Dependence of the minimum direct gap of MgZn4S5 (I-4) on thickness of a film with (100) faces

The thickness of a film with (100) faces at which the minimum direct gap of MgZn4S5 (I-4) reaches 2.438 eV, within 0.040 eV, is sought by calculations with PBEsol+D3 in SIESTA. All structures had previously been relaxed using PBEsol. Runs are restricted to 4.3, 8.6, 12.8 and 17.1 Å.

The initial calculation is performed at 12.8 Å and yields 1.708 eV. This is too low, and one run does not show which way to go, so a second run is made at 8.6 Å. It gives 1.785 eV. The direction of the last step was correct, though not sufficient. At 4.3 Å, further along, 2.438 eV is obtained. This lies within the tolerance of the target, and the search is stopped here.